# Searching crystals of the CsCl type for a target elastic constant C44

Among 11 crystals of the CsCl type, one with an elastic constant C44 within 4.00 GPa of 79.34 GPa is sought. Calculations with PW91 in VASP are run for one candidate at a time. Listed below is the mean nearest-neighbour distance of the candidates, as found in earlier calculations.

```
candidate  mean nearest-neighbour distance (Å)
AlRu                                      2.60
HfRu                                      2.81
AlCo                                      2.47
TaNb                                      2.88
AlFe                                      2.49
MgAu                                      2.86
FeRu                                      2.56
MgAg                                      2.89
AlNi                                      2.50
TiRu                                      2.67
GaRu                                      2.63
```

Among crystals of the CsCl type, a larger mean nearest-neighbour distance has mostly gone with a lower elastic constant C44 in earlier results, and the search uses this as a guide.

The first candidate is AlCo, and its elastic constant C44 comes out as 138.20 GPa. Too high. The search turns to TiRu, whose mean nearest-neighbour distance of 2.67 Å is larger, and finds 84.76 GPa. With the result too high, HfRu follows, having a larger mean nearest-neighbour distance of 2.81 Å. It gives 76.95 GPa. The search ends here, since this crystal meets the target of 79.34 GPa.